At which share of In replaced by Al does the transverse speed of sound of InP (zinc blende) reach 3.2 km/s, within 0.1 km/s? This question is answered by calculations with PBEsol in SIESTA. Calculations can be carried out only at the following settings: 0, 25, 50, 75 and 100 %.

At 25 %, the calculation yields 2.9 km/s. Too low so far. To find out which way the value moves, we try 0 % and obtain 2.6 km/s. From the last two runs, a linear estimate gives about 50 %. The next run is made at 50 %, the setting closest to it, with the result 3.2 km/s. The search ends here after three runs: 50 % gives 3.2 km/s, which meets the target.